We look for a maximum zone-centre phonon frequency without LO shift of 408 cm⁻¹, within 20 cm⁻¹, among 15 crystals that contain calcium. The maximum zone-centre phonon frequency without LO shift is calculated with MACE-MPA-0 in MACE, one candidate at a time. The table below lists the volume per atom for every candidate, taken from earlier calculations.

<table>
<tr><th>candidate</th><th>structure</th><th>volume per atom (Å³)</th></tr>
<tr><td>CaMnPBr</td><td>P4/mmm</td><td>23.420</td></tr>
<tr><td>CaTi2PbO6</td><td>I-42m</td><td>12.068</td></tr>
<tr><td>BaCaNb2O6</td><td>P4mm</td><td>13.854</td></tr>
<tr><td>Ca2ScTaO6</td><td>Amm2</td><td>13.535</td></tr>
<tr><td>CaLiBi</td><td>half-Heusler</td><td>30.971</td></tr>
<tr><td>NaCa2Sb3O10</td><td>P4/mmm</td><td>14.486</td></tr>
<tr><td>CaCoNiP2</td><td>I-4m2</td><td>14.130</td></tr>
<tr><td>SrCaHfNbO6</td><td>I-4</td><td>13.375</td></tr>
<tr><td>CaZrRu2O6</td><td>R32</td><td>11.281</td></tr>
<tr><td>CaZrCo4Si4</td><td>C2/m</td><td>14.203</td></tr>
<tr><td>CaZn3S4</td><td>Amm2</td><td>23.879</td></tr>
<tr><td>Ca2NbPbO6</td><td>P4/mmm</td><td>14.812</td></tr>
<tr><td>Ca3NbAs2C</td><td>P-6m2</td><td>22.748</td></tr>
<tr><td>CaZnCdS3</td><td>P3m1</td><td>25.933</td></tr>
<tr><td>CaRu2O6</td><td>P-31m</td><td>13.275</td></tr>
</table>

Among crystals that contain calcium, a larger volume per atom mostly goes with a lower maximum zone-centre phonon frequency without LO shift, according to earlier results. That helps us pick the next candidate.

First up is Ca2ScTaO6, with a maximum zone-centre phonon frequency without LO shift of 807 cm⁻¹.

That is too high. So next we pick a crystal with a larger volume per atom: CaZnCdS3, at 25.933 Å³. It gives 313 cm⁻¹.

Draw a straight line through the last two results. It reaches the target near a volume per atom of 23.549 Å³. The closest remaining candidate is CaMnPBr (23.420 Å³), and it gives 297 cm⁻¹.

This is further from the target than before, even though CaMnPBr was chosen by the rule of thumb. Clearly the volume per atom is not the only thing that matters. We keep going. We are below the target. So we look for a smaller volume per atom. Ca2NbPbO6, at 14.812 Å³, gives 675 cm⁻¹.

The linear estimate from the last two results is a volume per atom of about 20.892 Å³. Ca3NbAs2C, at 22.748 Å³, is the nearest one left. Its result is 396 cm⁻¹.

It meets the target within the tolerance. We have found our crystal.